We want the biaxial strain in the (0001) plane at which Cr2O3 (R-3c) has a maximum atomic spin moment of 2.37 μB, with a tolerance of 0.01 μB. Each run is a PBEsol calculation in GPAW 26.7.0. The available settings are -3, -2, -1 and 0 %. Values between them cannot be run.

The first run, at 0 %, gives 2.43 μB.

The result of the first run, made at the edge of the range of settings, was above the target. This leaves settings on one side only. Of these, −2 % is run next, with the result 2.37 μB. The value is close enough to the target of 2.37 μB, so no further run is needed.